**Which pressure gives Zr2HfNb2N5 (I4mm) the wanted mean nearest-neighbour distance**

At what pressure does the mean nearest-neighbour distance of Zr2HfNb2N5 (I4mm) reach 2.17 Å, within 0.01 Å? Calculations with PBEsol in VASP answer this. No setting other than 0, 5, 10 and 20 GPa is open for a run.

Starting at 0 GPa gives a value of 2.22 Å. The value so far is too high. It is known that pressure usually brings the atoms closer together. The next setting is therefore 5 GPa. It gives 2.20 Å.

The last two points, joined by a straight line, meet the target at about 12.5 GPa. The closest setting on offer is 10 GPa. There the value is 2.19 Å. The next setting comes from a straight line through the last two runs, which gives about 20.0 GPa. The nearest available choice is 20 GPa. The run there gives 2.17 Å. This lies close enough to the target of 2.17 Å. The search stops after four runs.